Calculations with MACE-MPA-0 in MACE were performed for one candidate at a time, in order to identify among 13 crystals of the NiAs type one whose maximum zone-centre phonon frequency without LO shift is 309.02 cm⁻¹, within 6.00 cm⁻¹.

Earlier calculations have provided the mean nearest-neighbour distance for each candidate. These values are given below.

| candidate | mean nearest-neighbour distance (Å) |
|---|---|
| CoTe | 2.62 |
| NiSb | 2.61 |
| ScTe | 2.95 |
| NiAs | 2.46 |
| FePd | 2.69 |
| PdSb | 2.79 |
| SmY | 3.57 |
| FeSb | 2.60 |
| NiPd | 2.63 |
| FeAs | 2.44 |
| RhB | 2.15 |
| RhTe | 2.76 |
| NiP | 2.34 |

For crystals of the NiAs type, earlier results indicate that the maximum zone-centre phonon frequency without LO shift is mostly lower where the mean nearest-neighbour distance is larger. This was taken into account when the candidates were chosen.

The calculation for RhB, taken first, gave 420.68 cm⁻¹. As the value exceeded the target, NiPd, whose mean nearest-neighbour distance is larger at 2.63 Å, was calculated next and gave 251.23 cm⁻¹. A straight line through the last two results places the target at a mean nearest-neighbour distance of about 2.47 Å. Of the remaining candidates, NiAs comes nearest (2.46 Å), and it gave 276.25 cm⁻¹. The two most recent results, joined by a straight line, point to a mean nearest-neighbour distance of roughly 2.24 Å. NiP, with 2.34 Å, is the nearest remaining candidate, and its calculation gave 305.00 cm⁻¹. The search was accordingly concluded, this crystal being the one that was looked for.